Setting the band gap of ZrHf4O10 (C2/m) by variation of pressure

The pressure giving a band gap of 3.77 eV ± 0.01 eV for ZrHf4O10 (C2/m) is sought. Runs are made with PBEsol in Quantum ESPRESSO. The available settings are limited to 0, 2.5, 5 and 10 GPa.

The first run is made at 0 GPa. Result: 3.67 eV. The first run was made at an end of the available range and gave a value that was too low, so only settings on one side remain. 2.5 GPa was run next and gave 3.70 eV.

A straight line through the last two runs reaches the target at about 8.3 GPa. The nearest available setting, 10 GPa, gives 3.77 eV. The result lies within the tolerance of the target, so the search was ended after three runs.